Among 10 palladium-doped crystals, the aim was to find one whose gap between filled and empty levels is 1.37 eV, give or take 0.07 eV. Each candidate was calculated in turn with r2SCAN, using VASP 6.6.1.

The table below gives the distance to the site's neighbours for each candidate, taken from earlier calculations.

```
candidate,crystal structure,defect,mean distance to neighbours (Å)
SrTiO3,cubic perovskite,"Pd-doped, cell of 40 atoms",1.98
K2PtCl4,P4/mmm,"Pd-doped, cell of 28 atoms",2.32
Cu2ZnSnSe4,I-4,"Pd-doped, cell of 32 atoms",2.46
CdSe,wurtzite,"Pd-doped, cell of 36 atoms",2.53
Bi2SeO2,I4/mmm,"Pd-doped, cell of 25 atoms",2.53
Ti2GaCuO6,R3,"Pd-doped, cell of 40 atoms",2.20
Hf3N4,I-43d,"Pd-doped, cell of 28 atoms",2.39
TiO2,Pbcn,"Pd-doped, cell of 24 atoms",2.00
Rb2PtCl4,P4/mmm,"Pd-doped, cell of 28 atoms",2.32
HfTiO4,Pmma,"Pd-doped, cell of 24 atoms",2.01
```

Within palladium-doped crystals, earlier results point to a smaller gap between filled and empty levels for those with a larger distance to the site's neighbours in most cases, so I used that as a guide.

Pd-doped Bi2SeO2 was calculated first and gave a gap between filled and empty levels of 0.00 eV. Since the result is below the target, I picked Pd-doped Ti2GaCuO6, whose distance to the site's neighbours is smaller, at 2.20 Å. It came out at 0.00 eV. The value falls short, which calls for a smaller distance to the site's neighbours. Pd-doped SrTiO3, with 1.98 Å, gave 1.34 eV. So this is the crystal in question, and the search ended after three runs.